Using optB88-vdW in SIESTA 5.4.2, the effective hole mass was computed candidate by candidate to find, among 12 crystals that contain arsenic, one at 0.073 mₑ within 0.010 mₑ. The following table lists the candidates together with their band gap, taken from earlier calculations.

```
candidate          band gap (eV)
Al5As3P2 (R3m)             1.554
Ga6AsP5 (Cm)               1.125
K2CuAs (Cmcm)              1.236
BAs (wurtzite)             1.508
B6AsP5 (Cm)                1.356
Al6AsP5 (Cm)               1.612
AlIn2AsP2 (P3m1)           0.440
GaBAsP (R3m)               0.890
AlGa2As3 (P6_3mc)          0.345
Al4AsP3 (Amm2)             1.465
Mg6SbAs3 (Cm)              0.678
Al3Sb2As (I-4m2)           0.965
```

Candidates were chosen according to earlier findings for crystals that contain arsenic, in which a larger band gap mostly accompanied a larger effective hole mass.

1. The calculation for GaBAsP, the first candidate, yielded 0.206 mₑ.
2. The value lay above the target, and the search moved to a smaller band gap. The candidate Mg6SbAs3, with a band gap of 0.678 eV, gave 0.154 mₑ.
3. A linear estimate based on the last two results gave a band gap of about 0.348 eV. The candidate AlGa2As3, with 0.345 eV, was closest and resulted in 0.077 mₑ.

The result met the target of 0.073 mₑ within the tolerance, and this crystal was taken as the one sought.